The task is to find, among 11 crystals that contain indium, a crystal whose minimum direct gap is 2.30 eV within 0.05 eV. Calculations with optB88-vdW in SIESTA treat one candidate after another. All structures were taken after a relaxation with PBE. The mean atomic mass of each candidate is already known and listed below.

```
candidate     structure  mean atomic mass (u)
Ga3InO6              R3                    42
Ga3InP4             R3m                    56
AlGaInP3           Imm2                    51
ScGa2InN4           R3m                    44
AlGaInAs3          Imm2                    73
Sc4In3N7           C2/m                    44
ScAl2InCd2O8         Pm                    40
GaInBN3            P3m1                    40
ScGaIn2O6            R3                    44
Zn2Al3InO8           Cm                    32
InGaZnO4            R3m                    45
```

For crystals that contain indium, previous calculations show a trend: as the mean atomic mass rises, the minimum direct gap mostly falls. A higher mean atomic mass therefore suggests a smaller minimum direct gap. We begin with InGaZnO4. Its minimum direct gap comes out as 1.16 eV. Too low. The next candidate should have a lower mean atomic mass, so we take Zn2Al3InO8 (32 u). Its result is 2.27 eV. The search stops here, since this crystal meets the requirement. It took two runs.